Adjusting strain along [100] under uniaxial stress to reach a target volume per atom in Si3SnO8 (Cmmm)

The aim is to find the strain along [100] under uniaxial stress at which the volume per atom of Si3SnO8 (Cmmm) reaches 8.85 Å³, within 0.01 Å³, using SCAN calculations in VASP. We can run the calculations at -1.2, 0, +1.2 and +2.4 %, and at no other settings.

The first run, at 0 %, gives 8.77 Å³.

Our value at this stage is too low, and stretching a crystal usually gives it more volume. The next setting is therefore +1.2 %, with a result of 8.85 Å³. Here the result falls within the tolerance around the target 8.85 Å³, and the search ends.